Finding the strain along [001] under uniaxial stress that gives GaIn2N3 (Cm) a chosen transverse strain

At which strain along [001] under uniaxial stress does GaIn2N3 (Cm) reach a transverse strain of −0.49 %, within 0.07 %? We answer this with PBE calculations in the unnamed plane-wave code. We can run at -2.4, -1.2, +1.2 and +2.4 % only.

The first run, at +2.4 %, gives −0.71 %.

So far the result is too low. Given that a crystal that is stretched in one direction usually shrinks across it, +1.2 % is the natural next step, and it gives −0.36 %. Neither +1.2 % nor +2.4 %, which are neighbours among the available settings, gives a result within the tolerance, although −0.49 % lies between the two. Of these, +1.2 % is closer, with −0.36 %. A linear estimate places the target near +1.6 %.